## Share of Br replaced by Cl as a control parameter for the volume per atom of SrHBr (P4/nmm)

Calculations with PET-OMat-S in UPET 0.3.1 are used to find the share of Br replaced by Cl at which the volume per atom of SrHBr (P4/nmm) is 22.41 Å³, within 0.10 Å³. Calculations can be carried out only at 0, 25, 50, 75 and 100 %.

Starting at 50 %, the calculation returns 21.33 Å³. The value falls short of the target. Since one run does not indicate the direction of change, a second calculation is made at 75 %. It gives 20.61 Å³. The last step went in the wrong direction, so the next run is made at 25 %, on the other side. It gives 21.85 Å³. From a linear estimate based on the last two runs, the target lies at about 2 %. The next run is therefore made at 0 %, the nearest available setting, and gives 22.37 Å³. Since this is within the tolerance, the search terminates here, having required four runs.